The question for Ba3ZrTi2O9 (Pmm2) is at which pressure its minimum direct gap reaches 4.237 eV, within 0.010 eV. I am answering it with GLLB-SC calculations in GPAW. The starting point was a set of structures relaxed earlier with r2SCAN. For this question I am limited to the settings 0, 4, 8 and 16 GPa, and I cannot place runs between them.

My first calculation was at 4 GPa. The result is 4.521 eV. The value is above the target, and with a single point I cannot tell which way to move. I tried 8 GPa next and got 4.441 eV. A straight line through the last two runs reaches the target at about 18.2 GPa. The nearest available setting is 16 GPa, which gives 4.244 eV. That is close enough to the target of 4.237 eV, and the search ends here.

I have collected every run mentioned above in the following table, in the order in which I made them.

| pressure (GPa) | minimum direct gap (eV) |
|---|---|
| 4 | 4.521 |
| 8 | 4.441 |
| 16 | 4.244 |